Density of AlGa2InAs4 (P-4m2) as a function of strain along [100] under uniaxial stress, and where it meets the target

The task was to find, by calculation with PET-OMAD-S+D3(BJ) in UPET 0.3.1, the strain along [100] under uniaxial stress at which AlGa2InAs4 (P-4m2) has a density of 5.25 g/cm³ within 0.01 g/cm³. I should say that runs are possible at -3.6, -2.4, -1.2 and 0 % and at nothing in between.

The first run, at 0 %, gave 5.16 g/cm³. The value so far is too low. Since stretching a crystal usually lowers its density, the next setting belongs on the side that corrects this, so I tried -1.2 %, which gives 5.19 g/cm³. A straight line through the last two runs reaches the target at about -3.6 %. The nearest setting available is -3.6 %, which gave 5.25 g/cm³. This result is close enough to 5.25 g/cm³, so no further runs are needed. The search took three runs in total.